### Screening crystals of space group Pm for a given shear modulus

Among 14 crystals of space group Pm, one with a shear modulus of 16 GPa, within 1 GPa, is sought. Calculations use PET-OMat-S+D3(BJ) in UPET 0.3.1, for one candidate at a time. For each candidate, the volume per atom is known from earlier work. The table collects these results.

<table>
<tr><th>candidate</th><th>volume per atom (Å³)</th></tr>
<tr><td>W3MoTe2Se3S3</td><td>20.27</td></tr>
<tr><td>ScSb3Te4Se2</td><td>29.14</td></tr>
<tr><td>ScSb3Te5Se</td><td>30.27</td></tr>
<tr><td>HfPtSe2S2</td><td>21.13</td></tr>
<tr><td>MnCdCu4Si2Se8</td><td>21.60</td></tr>
<tr><td>Hf2TeSeS2</td><td>24.30</td></tr>
<tr><td>GaIn3SeS3</td><td>25.74</td></tr>
<tr><td>Al3Ga2InP6</td><td>21.01</td></tr>
<tr><td>W3MoTe3Se4S</td><td>21.37</td></tr>
<tr><td>Sb4Te4SeS</td><td>29.44</td></tr>
<tr><td>BiSb3Te6</td><td>32.45</td></tr>
<tr><td>W3MoTeSe4S3</td><td>19.56</td></tr>
<tr><td>AlGa2BAs4</td><td>20.37</td></tr>
<tr><td>Cd4Te2SeS</td><td>30.68</td></tr>
</table>

The choice follows a trend seen in earlier results for crystals of space group Pm. Those with a larger volume per atom mostly have a lower shear modulus. AlGa2BAs4 is calculated first. It gives 47 GPa. Too high. The next candidate should have a larger volume per atom. BiSb3Te6, at 32.45 Å³, gives 16 GPa. The crystal matches the target within the tolerance. The search ends.